### Finding the strain along [001] under uniaxial stress at which MnCoNi3Pd3 (P4mm) reaches a target density

The question is which strain along [001] under uniaxial stress gives MnCoNi3Pd3 (P4mm) a density of 9.694 g/cm³, with a tolerance of 0.005 g/cm³. PBE calculations in VASP settle it. Runs are restricted to -2, -1, 0, +1 and +2 %, and the search is confined to these settings.

Starting at +2 %, the result is 9.665 g/cm³. It is known that stretching a crystal usually lowers its density. Because the current value is too low, the next run used 0 % and obtained 9.718 g/cm³. Drawing a straight line through the last two results puts the target near +0.9 %. The run at +1 %, the nearest setting, gives 9.693 g/cm³. Since the result is within the tolerance, the search ends.